For Si3Ge2SnC2 (Cmm2), find the pressure that gives a lattice parameter c of 5.2774 Å, to within 0.0060 Å. You compute each setting with PBEsol in GPAW. For this task, you pick your runs from 0, 2.5, 5 and 7.5 GPa and from nothing else.

A first calculation at 0 GPa gives 5.3159 Å. So far the result is too high. We know that pressure usually shortens the lattice parameters. This tells us which side to search, and the next run uses 5 GPa, which gives 5.2356 Å. From a linear estimate, the target lies at about 2.4 GPa. You run the nearest setting, 2.5 GPa, which gives 5.2738 Å. This lies within the tolerance, so the search stops.

The table below lists every run described above, in the order in which they were made.

```
pressure (GPa)   c (Å)
0               5.3159
5               5.2356
2.5             5.2738
```